Using PET-OMat-S in UPET 0.3.1, the Young's modulus is calculated candidate by candidate until one of the 14 crystals of space group Pm comes within 8.0 GPa of 172.2 GPa. From earlier calculations, the candidates have the following values of the volume per atom.

\begin{tabular}{lr}
\hline
candidate & volume per atom (Å³) \\
\hline
CoNiPdPt & 13.29 \\
SbAs3 & 24.75 \\
BeGeAsP & 19.02 \\
Ta7NbC2N2 & 13.78 \\
Mg3Zn2Cd3Se8 & 27.15 \\
Co2Sb2PS & 16.98 \\
TaW4Mo3 & 16.52 \\
Sc3AlGa4As8 & 25.79 \\
Co4Ni4Si3Ge & 11.02 \\
Zr3CoNi4Si4 & 14.09 \\
Co2NiPtGe4 & 14.28 \\
CuAg3Pd2Sn2 & 17.45 \\
Mg2CdCuO4 & 13.23 \\
Co2Ag2SiGe3 & 15.59 \\
\hline
\end{tabular}

For crystals of space group Pm, earlier results suggest that the Young's modulus is mostly lower where the volume per atom is larger. Candidates are chosen with this in mind.

The first candidate is Mg3Zn2Cd3Se8, and its Young's modulus comes out as 47.7 GPa. With the result too low, BeGeAsP follows, having a smaller volume per atom of 19.02 Å³. It gives 121.3 GPa. A straight line through the last two results puts the target at a volume per atom of about 13.40 Å³. Of the remaining candidates, CoNiPdPt comes nearest (13.29 Å³), and it gives 218.3 GPa. Drawing a straight line through the last two points, the target lies near a volume per atom of 16.01 Å³. The closest candidate left is Co2Ag2SiGe3, at 15.59 Å³, with a result of 90.5 GPa. The last two results, joined by a straight line, point to a volume per atom near 14.12 Å³. Next is Zr3CoNi4Si4, whose volume per atom of 14.09 Å³ is the closest remaining. The result is 178.4 GPa. This crystal is the one that was looked for, found after five runs.